## Screening crystals of space group Pm-3m for a target transverse speed of sound

We look for a crystal with a transverse speed of sound of 3.0 km/s, within 0.1 km/s, among 10 crystals of space group Pm-3m. Each candidate is calculated separately with MACE-MPA-0, using MACE 0.3.16. Previous calculations supply the mean nearest-neighbour distance of all candidates, as shown in the table below.

\begin{tabular}{lr}
\hline
candidate & mean nearest-neighbour distance (Å) \\
\hline
Hf3InN4 & 2.2861 \\
Yb3SnO & 2.5937 \\
Y3ScO & 2.6499 \\
Y3GaO & 2.5517 \\
Sr3PbO & 2.8099 \\
TiTa3C4 & 2.2182 \\
Y3AlO & 2.5766 \\
Y3InO & 2.6112 \\
Cd4S3O & 2.6682 \\
Mg3SnSe4 & 2.8416 \\
\hline
\end{tabular}

Among crystals of space group Pm-3m, a larger mean nearest-neighbour distance has mostly gone together with a lower transverse speed of sound in earlier results, and the search uses this as a guide.

For Cd4S3O, the first candidate, the result is 2.3 km/s. As the result falls short of the target, we turn to a crystal with a smaller mean nearest-neighbour distance, namely Y3GaO (2.5517 Å), which yields 2.8 km/s. The value is below the target. The next candidate therefore has a smaller mean nearest-neighbour distance: Hf3InN4, at 2.2861 Å, gives 2.9 km/s. The result falls within the tolerance, so this crystal is the one sought, found after three runs.